Question: which of 14 crystals that contain gallium has a band gap of 1.8 eV, within 0.2 eV? The band gap is calculated with LAK in VASP, one candidate at a time. Before these calculations, each structure was relaxed with PBE. Each candidate's mean atomic mass, known in advance, is given below.

| candidate | structure | mean atomic mass (u) |
|---|---|---|
| Ga2InBP4 | P3m1 | 48.62 |
| ScGaBi2O6 | R3 | 62.86 |
| AlGa2P3O12 | C2 | 25.07 |
| AlGaIn2N4 | Fmm2 | 47.80 |
| GaIn4Sb2As3 | R3m | 99.73 |
| Ga2SbAs | R3m | 84.03 |
| GaInP2 | P-4m2 | 61.62 |
| Al5GaN6 | Cm | 24.06 |
| LuAl2GaO6 | R3 | 39.47 |
| Al3GaInAs3P2 | Cm | 55.22 |
| AlGaSnO5 | P2/m | 36.93 |
| AlGaO3 | C2/m | 28.94 |
| Ga5As4P | R3m | 67.93 |
| GaInAs2 | C2 | 83.60 |

Earlier results for crystals that contain gallium show that those with a higher mean atomic mass mostly have a smaller band gap. This guides the choice.

The search starts with LuAl2GaO6, which gives 4.8 eV. The value exceeds the target, so the choice moves to a higher mean atomic mass. GaInAs2 (83.60 u) gives 0.6 eV. Linear estimate from the last two results: mean atomic mass about 70.99 u. The nearest remaining candidate, Ga5As4P at 67.93 u, gives 1.3 eV. A straight line through the last two results puts the target at a mean atomic mass of about 56.74 u. Of those left, Al3GaInAs3P2 (55.22 u) is nearest and gives 2.1 eV. The last two results give a linear estimate of about 59.99 u for the mean atomic mass. Among the rest, GaInP2 (61.62 u) is nearest. It gives 1.7 eV. This crystal meets the target 1.8 eV, and the search ends.